Finding the share of Hf replaced by Zr that sets the density of BaSrHf2O6 (Cmcm)

At which share of Hf replaced by Zr does the density of BaSrHf2O6 (Cmcm) reach 7.5 g/cm³, within 0.1 g/cm³? We answer this with r2SCAN calculations in VASP. The search is limited to 0, 25, 50, 75 and 100 %. Runs at other settings are not possible.

First run: 0 %, giving 8.0 g/cm³. After a first run at the end of the range that came out too high, only one direction is left. 50 % gives 6.9 g/cm³. The linear estimate is about 23 %. We use 25 %, the nearest setting, and obtain 7.4 g/cm³. This is within the tolerance, so the search ends.